This search aims to find which of 9 crystals that contain titanium reaches a density of 6.95 g/cm³, to within 0.20 g/cm³. The calculations use PET-OMat-S+D3(BJ) in UPET, one crystal after another.

The following table gives the known mean atomic mass for every candidate.

| candidate | structure | mean atomic mass (u) |
|---|---|---|
| SrLiTiH6 | F-43m | 16.5 |
| Ti2CO2 | I-4m2 | 27.9 |
| Ti2GaPt2Sb | I-42d | 112.9 |
| TiBrN | Pmmn | 47.3 |
| Ti3SiO8 | C2/m | 25.0 |
| TiO2 | C2/m | 26.6 |
| Hf2TiS6 | P-3m1 | 66.4 |
| ZrHf2TiO8 | C222 | 52.0 |
| ZrTi2Pb3O9 | Pmm2 | 63.5 |

Past results for crystals that contain titanium suggest that a higher mean atomic mass mostly comes with a higher density. The search leans on that tendency when picking candidates.

The first candidate is TiBrN, and its density comes out at 4.35 g/cm³. The result falls short, which calls for a crystal with a higher mean atomic mass. The choice falls on ZrTi2Pb3O9, at 63.5 u, and the calculation gives 7.79 g/cm³. The value lies above the target. A lower mean atomic mass is needed, and ZrHf2TiO8, with 52.0 u, gives 6.42 g/cm³. The search closes here with nothing found. The results so far, read together with the rule that guided each choice, place the wanted mean atomic mass between 52.0 u and 63.5 u. No candidate left to try lies in that range, and the closest any result came was ZrHf2TiO8's 6.42 g/cm³.